Finding the biaxial strain in the (110) plane that gives SrTiO3 (cubic perovskite) the wanted minimum direct gap

This page tracks a search: what biaxial strain in the (110) plane brings the minimum direct gap of SrTiO3 (cubic perovskite) to 2.076 eV, to within 0.010 eV? The calculations use PBE in FLEUR. A relaxation with PBEsol provides the crystal structures for these calculations. We can run the calculations only at 0, +0.8, +1.6 and +2.4 %.

We start at 0 % and get 2.233 eV.

We begin at the edge of the range and get a value that is too high. This leaves one direction open, so we continue with +0.8 % and obtain 2.158 eV.

A straight line through the last two points meets the target at roughly +1.67 %. At +1.6 %, the nearest setting, we get 2.079 eV.

That is close enough to the target of 2.076 eV, and the search ends.